Which of 11 crystals of three elements has an elastic constant C13 of 15.39 GPa, within 0.90 GPa? Candidates are calculated one at a time with r2SCAN+D4 using VASP 6.6.1. For reference, the table gives the mean nearest-neighbour distance of all candidates. The numbers are from earlier calculations.

```
candidate,structure,mean nearest-neighbour distance (Å)
GaAlAs2,P3m1,2.4447
K2IBr,P4/mmm,3.5376
Mg4Te3Se,P3m1,2.6970
KCdSb,P4/nmm,3.1673
In2AsP,R-3m,2.7652
CdH2O2,P-3m1,1.2367
MgHgSe2,P3m1,2.5976
CsCdSb,P4/nmm,3.2516
GaAlSb2,P3m1,2.6535
MgHgTe2,P3m1,2.8020
K4SeS,R-3m,3.2214
```

The choice of candidate relies on earlier results for crystals of three elements. In those results, the elastic constant C13 is mostly lower where the mean nearest-neighbour distance is larger.

The first crystal tried is MgHgSe2, with an elastic constant C13 of 35.91 GPa. This is too high. So a crystal with a larger mean nearest-neighbour distance is next: K2IBr, with 3.5376 Å. It gives 4.84 GPa. From a straight line through the last two results, the mean nearest-neighbour distance should be about 3.2184 Å. K4SeS, with 3.2214 Å, is the nearest one left. It gives 13.73 GPa. By a straight line through the last two results, the target lies near a mean nearest-neighbour distance of 3.1624 Å. The next candidate is KCdSb, with 3.1673 Å. It gives 15.72 GPa. The search is complete after four runs. This crystal meets the target.